### Search over the pressure for a desired effective hole mass of LiAlO2 (R-3m)

This search looks for the pressure that brings the effective hole mass of LiAlO2 (R-3m) to 1.755 mₑ, with a tolerance of 0.006 mₑ, using PBE calculations run in VASP. The available settings for this search are 0, 3, 6 and 12 GPa, so the answer has to be taken from these alone.

Starting at 0 GPa, we obtain 1.808 mₑ. The starting setting was at one end of the range, and the value it produced is too high. This leaves only settings on one side to try. We therefore continue with 6 GPa, which yields 1.732 mₑ.

A straight line through the last two runs reaches the target at about 4.2 GPa. The nearest available setting is 3 GPa, which gives 1.758 mₑ. This is within the tolerance of the target, so the search ends here.